Here we want to know what pressure brings the mean nearest-neighbour distance of Ba2ZrTiO6 (Pmm2) to 2.136 Å, within a tolerance of 0.001 Å. Each step is a calculation with MACE-MPA-0 using MACE 0.3.16. You cannot pick any value you like here. Runs are possible at 0, 3, 6 and 9 GPa, and at no other settings.

As a first run, we take 6 GPa. This gives 2.143 Å.

So far the value is too high. Since pressure usually brings the atoms closer together, the next setting should lie on the side this points to, so we try 9 GPa. It gives 2.136 Å. This result is close enough to the target of 2.136 Å, and the search stops here after two runs.